**A search among crystals that contain tin for a wanted value of band gap**

Among 10 crystals that contain tin, I looked for one with a band gap of 1.081 eV (within 0.050 eV), calculating candidates one by one with LDA in ABINIT. From earlier calculations, the mean nearest-neighbour distance is already available for all candidates:

| candidate | structure | mean nearest-neighbour distance (Å) |
|---|---|---|
| InNiSn | half-Heusler | 2.630 |
| CaSn | Cmcm | 3.021 |
| CaSnO3 | R3m | 2.062 |
| SnSeS | P3m1 | 2.620 |
| V3Sn | Pm-3n | 2.499 |
| GeSnO4 | Cmmm | 1.909 |
| CsSn | Cmcm | 3.332 |
| Au2Sn | I4/mmm | 2.781 |
| ZrTiSn2S2O4 | I4mm | 2.126 |
| SnO2 | P4_2/nmc | 2.022 |

Earlier results for crystals that contain tin show that those with a larger mean nearest-neighbour distance mostly have a smaller band gap, and this is used to guide the choice of candidates.

1. For the first candidate, ZrTiSn2S2O4, the band gap comes out as 0.486 eV.
2. Too low, so SnO2 was next, as its mean nearest-neighbour distance of 2.022 Å is smaller. The result was 1.108 eV.

The result agrees with 1.081 eV, which identifies this crystal as the one sought.